Using UPET with PET-MAD-S 1.6, we searched for the biaxial strain in the (0001) plane that brought the in-plane stress of In2TeC (R3m) to -1.6 GPa, within a tolerance of 0.3 GPa. Only the settings -2, -1, +1 and +2 % were available for the calculations.

At -2 %, the initial run resulted in -3.0 GPa. The value obtained so far was too low. Since more stretching needs more tensile stress, the search moved to -1 %, which gave -1.5 GPa. With this value within the tolerance, the search ended.